For In4SiO8 (C2/m), a lattice parameter c of 9.79 Å is wanted, within 0.03 Å. The pressure that gives it is found from PET-OMAD-S calculations in UPET. No settings other than 0, 4, 8, 12 and 16 GPa can be used for the runs.

First, 8 GPa is tried. It gives 9.88 Å. The present value is too high. The side to search is set by a known relation: pressure usually shortens the lattice parameters. Accordingly 12 GPa is used. It yields 9.74 Å. The target of 9.79 Å is bracketed by 8 GPa and 12 GPa. These settings are neighbours, so nothing lies between them. Neither result is within the tolerance. 12 GPa gives the closest value, 9.74 Å. The estimate from a straight line between the two is about 10.6 GPa.